Calculations with PET-OMAD-S in UPET 0.3.1 are used to determine the pressure at which the lattice parameter a of ZrC (rock salt) equals 4.6595 Å, within a tolerance of 0.0020 Å. The setup permits calculations at 0, 1.5, 3 and 6 GPa, and no other values can be chosen.

We begin at 0 GPa and obtain 4.6685 Å. Because the current value is too high and pressure usually shortens the lattice parameters, the setting is moved accordingly. The run at 3 GPa gives 4.6481 Å. A straight line through the last two runs reaches the target at about 1.3 GPa. The nearest available setting is 1.5 GPa, which gives 4.6584 Å. With this value the target of 4.6595 Å is met within the tolerance, and the search is finished.